### Adjusting biaxial strain in the (010) plane to reach a target density in PbSO3 (P2_1/m)

To find the biaxial strain in the (010) plane at which PbSO3 (P2_1/m) has a density of 6.416 g/cm³ within 0.009 g/cm³, runs at several settings are calculated with PBEsol in VASP 6.6.1. Calculations are available only at 0, +0.75, +1.5 and +2.25 %.

A first run at 0 % yields 6.600 g/cm³. The value found up to this point is too high. Stretching a crystal usually lowers its density, so the search moves to +1.5 %, where the result is 6.474 g/cm³. By a linear estimate from the last two runs, the target lies at about +2.19 %. The closest setting that can be used is +2.25 %, and it gives 6.410 g/cm³. That is close enough to the target of 6.416 g/cm³, and the search stops here.

Each of the runs described so far appears in the table below, in the order in which it was carried out.

```json
[
  {"strain (%)": 0, "density (g/cm³)": 6.600},
  {"strain (%)": 1.5, "density (g/cm³)": 6.474},
  {"strain (%)": 2.25, "density (g/cm³)": 6.410}
]
```